We look for the biaxial strain in the (11-20) plane that brings the volume per atom of ZrHfNi2Sn2 (R3m) to 19.831 Å³ (tolerance 0.080 Å³), calculating with PBE in VASP 6.6.1. The available settings are 0, +1.5, +3 and +4.5 %, and no others.

A first run at +1.5 % comes out at 19.600 Å³. The value so far is too low. Since stretching a crystal usually gives it more volume, the next setting to try is +3 %. It gives 19.977 Å³. Between +1.5 % and +3 % there are no other settings, and the target of 19.831 Å³ lies between their results. Neither result is within the tolerance, so no setting fits. The best we have is +3 %, giving 19.977 Å³. A linear estimate places the target near +2.4 %.